The question addressed here is at which strain along [100] under uniaxial stress the density of Zr3HfN4 (C2/m) reaches 8.77 g/cm³, within 0.01 g/cm³. It is answered by PET-OMat-S calculations in UPET. The available runs are restricted to -2.4, -1.2, 0, +1.2 and +2.4 %, and no intermediate settings can be computed.

At +1.2 %, the first calculation yields 8.73 g/cm³. The current value is too low. It is known that stretching a crystal usually lowers its density. The search therefore moves to 0 %, which yields 8.78 g/cm³. Since this is within the tolerance, the search terminates here, having required two runs. If the runs are interpolated, exactly 8.77 g/cm³ is reached at roughly +0.24 %.